The aim is to find the biaxial strain in the (10-10) plane that gives AuSn (NiAs type) a density of 11.58 g/cm³, to within 0.01 g/cm³. We run calculations with PBEsol in VASP 6.6.1 to find it. The runs are limited to 0, +1, +2 and +3 %.

At 0 %, the first run gives 11.63 g/cm³. The value so far is too high. We know that stretching a crystal usually lowers its density. So the next run used +2 %. It gave 11.52 g/cm³. A linear estimate from the last two runs gives about +0.9 %. The closest setting we have is +1 %. The run there gives 11.58 g/cm³. This is within the tolerance, and the search is finished.